The objective is a volume per atom of 13.77 Å³ for Co3Ru2Si10 (R-3m), to within 0.04 Å³, by adjusting the pressure. Each run is a PET-OMat-S calculation in UPET. Only the following settings can be evaluated: 0, 2.5, 5 and 10 GPa.

The starting point is 2.5 GPa. The result there is 13.60 Å³. At this stage the result is too low. It is known that pressure lowers the volume per atom. The search therefore moves to 0 GPa, where the value is 13.80 Å³. This meets the tolerance, and the search is complete after two runs.